We want the biaxial strain in the (010) plane at which CdNiPt2 (C2/m) has a mean nearest-neighbour distance of 2.665 Å. A deviation of up to 0.001 Å is acceptable. The calculations use LDA in VASP 6.6.1. Only the settings -0.5, 0, +0.5 and +1 % are open to us.

First run: at 0 %, the result is 2.656 Å. So far the value is too low. We know that stretching a crystal usually moves its atoms apart. The search therefore moves to +0.5 %. The result is 2.661 Å. By a linear estimate, the target lies at about +0.90 %. The nearest setting available is +1 %, which yields 2.665 Å. That result is close enough to the target of 2.665 Å. The search stops here.